We want to find the biaxial strain in the (001) plane at which the density of Si3GeC (Cm) reaches 3.47 g/cm³, within 0.01 g/cm³. To answer this, we run calculations with PBEsol in the unnamed plane-wave code. The calculations are possible at 0, +1, +2 and +3 % and at no other setting.

The first run, at +2 %, gives 3.39 g/cm³. The current value is too low, and stretching a crystal usually lowers its density. The next setting is therefore 0 %. It returns 3.48 g/cm³. Since the value is within the tolerance, the search ends. Interpolation between the runs places the exact value of 3.47 g/cm³ at about +0.22 %.